### Candidates among crystals that contain lithium with a prescribed formation energy

Which of 14 crystals that contain lithium has a formation energy of −0.54 eV/atom, within 0.09 eV/atom? Candidates were calculated one after another with r2SCAN in VASP.

For each candidate, the table below lists the mean nearest-neighbour distance from earlier calculations.

| candidate | mean nearest-neighbour distance (Å) |
|---|---|
| CsLiCl2 (P4/nmm) | 2.6780 |
| LiNb4O5F (P4/mmm) | 2.1539 |
| Li2MgSnS4 (Pc) | 2.4115 |
| LiAuSb (P-43m) | 2.7768 |
| Li4HgP2 (R-3m) | 2.4809 |
| LiGa2Cd (P2/m) | 2.7532 |
| LiIn3P2Te2 (P-4m2) | 2.6331 |
| Li2InNi (F-43m) | 2.6654 |
| Li6PBrO5 (F-43m) | 1.8539 |
| LiZr2S4 (C2/m) | 2.5732 |
| Li2MgCd (P6_3/mmc) | 2.7674 |
| LiInSe2 (P-4m2) | 2.5514 |
| LiGaPtCl6 (P-31c) | 2.4181 |
| LiAlO2 (P4_12_12) | 1.8003 |

In earlier results for crystals that contain lithium, those with a larger mean nearest-neighbour distance were mostly found to have a higher formation energy, and the candidates were selected accordingly.

We began with LiAlO2, whose formation energy comes out as −3.02 eV/atom. The result falls short of the target. Moving to a larger mean nearest-neighbour distance, we calculated LiZr2S4 (2.5732 Å) and obtained −1.81 eV/atom. Being too low, the value calls for a larger mean nearest-neighbour distance. For LiAuSb, with 2.7768 Å, the result is −0.27 eV/atom. From the last two results, a straight line meets the target at a mean nearest-neighbour distance of roughly 2.7411 Å. Among those left, LiGa2Cd is nearest with 2.7532 Å, and its result is −0.11 eV/atom. Against the expected trend, LiGa2Cd moved the result further from the target. Since the mean nearest-neighbour distance does not account for everything, we continued. Next, LiIn3P2Te2 was chosen for its smaller mean nearest-neighbour distance of 2.6331 Å, since the previous value was too high. It yields −0.56 eV/atom. Since its value matches the target of −0.54 eV/atom within the tolerance, this crystal is the one that was looked for.